We determine the strain along the line at right angles to a shortest lattice vector under uniaxial stress at which the minimum direct gap of GaS (single layer) reaches 2.69 eV within 0.01 eV, using PBEsol calculations in VASP 6.6.1. Runs are available at -1.5, -0.75, 0, +0.75 and +1.5 % and at no intermediate values.

We start at 0 % and obtain 2.84 eV.

The value exceeds the target. Since a single run gives no direction, we try +1.5 % next, obtaining 2.69 eV.

This value is within the tolerance, and the search stops here after two runs.